**A screen of crystals that contain yttrium for a chosen effective hole mass**

Which of 8 crystals that contain yttrium has an effective hole mass of 0.47 mₑ, within 0.07 mₑ? The effective hole mass is calculated for one candidate at a time with PBEsol in VASP. The minimum direct gap of each candidate is known from earlier calculations and is listed in the following table.

```
candidate     structure  minimum direct gap (eV)
YAl2InN4           Pmmm                     1.21
YAgS2              P3m1                     2.06
LuYTaNbO8            P2                     3.75
Y4AlInN6           P3m1                     1.44
YSc3B4O12           R32                     4.77
YSc3Al3In2N9       P31m                     1.92
Y3ScAl2N6          Pmmm                     0.40
Y3Sc2InN6         P-3m1                     1.02
```

For crystals that contain yttrium, earlier results indicate that the effective hole mass is mostly larger when the minimum direct gap is larger. The search makes use of this.

1. For Y4AlInN6, the first candidate, the effective hole mass comes out as 2.19 mₑ.
2. With the result above the target, we continue with Y3Sc2InN6, whose minimum direct gap is smaller at 1.02 eV. It gives 0.55 mₑ.
3. Because this is too high, the search moves to Y3ScAl2N6, a crystal with a smaller minimum direct gap of 0.40 eV. Its result is 0.30 mₑ.

The search ends here without a match for the target of 0.47 mₑ. The results obtained so far, read alongside the guiding rule, indicate that the wanted crystal should have a minimum direct gap between 0.40 eV and 1.02 eV. No candidate that remains untried has a minimum direct gap in this interval. Of the crystals computed, Y3Sc2InN6 came closest, with a value of 0.55 mₑ.